**Selecting a crystal from crystals of space group P-6m2 by its elastic constant C12**

The aim of this numerical experiment is to find, among 12 crystals of space group P-6m2, one whose elastic constant C12 is 60.2 GPa within 6.0 GPa. The elastic constant C12 is calculated with PET-OMat-S in UPET, one candidate at a time.

Values of the mean nearest-neighbour distance from earlier calculations are available for all candidates and are listed below.

\begin{tabular}{lr}
\hline
candidate & mean nearest-neighbour distance (Å) \\
\hline
K6AsP & 3.3603 \\
TiTa4N5 & 2.2128 \\
Sc2InBi3 & 3.0426 \\
InPd4 & 2.7719 \\
Ta2CrCN2 & 2.1648 \\
CdNi2Cu2Ge & 2.4780 \\
Y2MgTiS6 & 2.5116 \\
Ge3Pb & 2.5583 \\
Fe5Ni & 2.4098 \\
TiWSN & 2.2321 \\
Sc2Te2Se & 2.8049 \\
NiPd2PtGe2 & 2.5367 \\
\hline
\end{tabular}

In earlier results for crystals of space group P-6m2, those with a larger mean nearest-neighbour distance have mostly shown a lower elastic constant C12, and the selection of candidates relies on this. For K6AsP, with which the search opens, the result is 12.9 GPa. This is too low, so the next candidate should have a smaller mean nearest-neighbour distance. We choose Sc2InBi3, whose mean nearest-neighbour distance is 3.0426 Å, and obtain 38.0 GPa. By a straight line through the last two results, the target lies near a mean nearest-neighbour distance of 2.7616 Å. InPd4 comes closest among the rest (2.7719 Å) and gives 106.6 GPa. Since the result lies above the target, we turn to a crystal with a larger mean nearest-neighbour distance, namely Sc2Te2Se at 2.8049 Å. It gives 59.4 GPa. That agrees with the target of 60.2 GPa closely enough, so this is the crystal in question, and the search stops.